We want a crystal among 14 crystals of three elements whose maximum zone-centre phonon frequency without LO shift is 182 cm⁻¹ to within 20 cm⁻¹. Each candidate is calculated separately with PBEsol in the unnamed plane-wave code.

The mean nearest-neighbour distance of every candidate is known from earlier calculations and listed below.

```json
[
  {"candidate": "CaSnO3 (R-3)", "mean nearest-neighbour distance (Å)": 2.10},
  {"candidate": "AlGa2As3 (P3m1)", "mean nearest-neighbour distance (Å)": 2.45},
  {"candidate": "MgSiN2 (R-3m)", "mean nearest-neighbour distance (Å)": 1.98},
  {"candidate": "Zn3Te2Se (I-4m2)", "mean nearest-neighbour distance (Å)": 2.55},
  {"candidate": "YAlO3 (R-3c)", "mean nearest-neighbour distance (Å)": 1.96},
  {"candidate": "ZrTa4C5 (C2/m)", "mean nearest-neighbour distance (Å)": 2.22},
  {"candidate": "BaCaH4 (Pmn2_1)", "mean nearest-neighbour distance (Å)": 2.38},
  {"candidate": "Al5As3P2 (R3m)", "mean nearest-neighbour distance (Å)": 2.40},
  {"candidate": "AlIn3P4 (Cm)", "mean nearest-neighbour distance (Å)": 2.45},
  {"candidate": "ZrTi4N5 (I4/m)", "mean nearest-neighbour distance (Å)": 2.08},
  {"candidate": "TlAgSe2 (I-42d)", "mean nearest-neighbour distance (Å)": 2.62},
  {"candidate": "Zr2VN3 (I4/mmm)", "mean nearest-neighbour distance (Å)": 2.15},
  {"candidate": "AlCo2W (P4/mmm)", "mean nearest-neighbour distance (Å)": 2.47},
  {"candidate": "TiWC (I-4m2)", "mean nearest-neighbour distance (Å)": 2.04}
]
```

Among crystals of three elements, a larger mean nearest-neighbour distance has mostly gone with a lower maximum zone-centre phonon frequency without LO shift in earlier results, and the search uses this.

For Al5As3P2, the first candidate, the calculated maximum zone-centre phonon frequency without LO shift is 449 cm⁻¹.

To bring the value down, the next choice has a larger mean nearest-neighbour distance: TlAgSe2, with 2.62 Å, giving 177 cm⁻¹.

This crystal is the match, and the search concludes.